Which of 11 crystals of space group I-42m had a band gap of 1.20 eV, within 0.10 eV? To find out, we calculated the band gap of one candidate at a time, using WC in GPAW 26.7.0. All structures had been relaxed with r2SCAN before we ran the calculations described here. For every candidate, the mean atomic mass was known in advance. It is given in the table below.

| candidate | mean atomic mass (u) |
|---|---|
| Zn4TeSe2S | 72 |
| ScGaAg2S4 | 57 |
| Cs3NbO8 | 52 |
| Cu3SbS4 | 55 |
| HfTi3O8 | 38 |
| CaCu2GeTe4 | 94 |
| K3NbO8 | 28 |
| Cu2HgGeS4 | 66 |
| SrCaZr2O6 | 41 |
| Cu3AsSe4 | 73 |
| Na3NbO8 | 24 |

Our choice was guided by earlier results for crystals of space group I-42m. In those, a higher mean atomic mass had mostly come with a smaller band gap.

We began with CaCu2GeTe4 and obtained a band gap of 0.58 eV. Since the value was too low, the next candidate needed a lower mean atomic mass. We took Zn4TeSe2S (72 u), which gave 1.23 eV. That was close enough, and we had found the crystal we were after.